### Progress on finding the biaxial strain in the (001) plane that gives TiPtSi (Pnma) the wanted minimum optical phonon frequency

Using PBEsol in the unnamed code, we searched for the biaxial strain in the (001) plane that brings the minimum optical phonon frequency of TiPtSi (Pnma) to 90 cm⁻¹, with a tolerance of 1 cm⁻¹. The calculations could only be carried out at -4.5, -3, -1.5 and 0 %, so the answer has to be read from these settings.

Our starting point was 0 %, where the calculation gave 77 cm⁻¹. After the first run, made at an extreme of the range, came out too low, the direction of the search was fixed, and the following run at -3 % produced 87 cm⁻¹. From a linear estimate based on the last two runs we expected the target at about -3.9 %, so we ran at -4.5 %, the closest setting available, and obtained 90 cm⁻¹. This brought the search to an end after three runs: the setting -4.5 % gives 90 cm⁻¹, as close to 90 cm⁻¹ as required.